Calculations with PET-OMat-S in UPET were run to find the pressure that brings the volume per atom of Si4SnC5 (I-4) to 10.83 Å³, within 0.03 Å³. At present, runs can be set up at 0, 3, 6 and 12 GPa only.

The first run, at 0 GPa, gives 11.47 Å³. So far the value is too high. Since pressure lowers the volume per atom, the next setting lies on the side that corrects this, and 3 GPa gives 11.29 Å³. The last two runs, joined by a straight line, point to about 10.7 GPa. Taking the nearest setting, 12 GPa, gives 10.83 Å³. With 10.83 Å³ at 12 GPa, the target of 10.83 Å³ is met after three runs.